The question considered here is which biaxial strain in the (0001) plane brings the strain normal to the plane of SiC (R3m) to -0.23 %, to within 0.02 %. It is answered by calculations in LAMMPS with Tersoff. Runs were possible at -1, -0.5, +0.5 and +1 % only, and the discussion below is confined to these settings.

The search begins at -1 %, where the result is 0.25 %.

At -0.5 %, the calculation gives 0.12 %. This setting was selected because the preceding value was too high and because a crystal that is stretched in a plane usually gets thinner across it.

Linear estimation from the two latest runs suggests a setting of about +0.85 %. The nearest available choice, +1 %, is calculated next and yields -0.23 %.

This is sufficiently close to the target value of -0.23 %, and the search ends here.